This section determines the biaxial strain in the (0001) plane at which the Fermi velocity of PdTe2 (CdI2 type) equals 6.859 ×10⁵ m/s to within 0.020 ×10⁵ m/s, using PBEsol calculations in VASP. Only the settings -0.8, 0, +0.8 and +1.6 % are accessible to the calculations.

A first calculation at -0.8 % gives 7.219 ×10⁵ m/s. The search began at an extreme of the available settings. The value obtained there was too high, which leaves only settings on one side. Of these, +0.8 % is taken next and gives 6.999 ×10⁵ m/s. A straight line through the last two runs reaches the target at about +1.82 %. The nearest available setting, +1.6 %, gives 6.868 ×10⁵ m/s. The result is within the tolerance, so the search is complete after three runs.